Goal: among 11 crystals of space group R3, find one with an effective electron mass of 0.24 mₑ within 0.03 mₑ. The effective electron mass is computed with LDA in CP2K for one candidate after another. Structural relaxation was done separately, with PBE, before the calculations reported here.

The table below lists the minimum direct gap of each candidate from earlier calculations.

```
candidate  minimum direct gap (eV)
ZnCdSn2O6                      1.0
Sc2GaInO6                      2.9
ScGa3O6                        3.0
ScAlBi2O6                      3.2
AlIn3O6                        1.5
Si3Ge3N8                       3.0
ScIn3O6                        1.9
AlGa3O6                        3.0
ScAl3O6                        5.0
ScAlGa2O6                      3.8
Mg5ZnSe6                       1.9
```

My choice follows a trend from earlier results for crystals of space group R3: a larger minimum direct gap mostly means a larger effective electron mass. First run: Sc2GaInO6, giving 0.42 mₑ. The value lies above the target, which points to a smaller minimum direct gap. The next candidate is ScIn3O6, with 1.9 eV, and it yields 0.25 mₑ. That matches the target of 0.24 mₑ, and the search ends after two runs.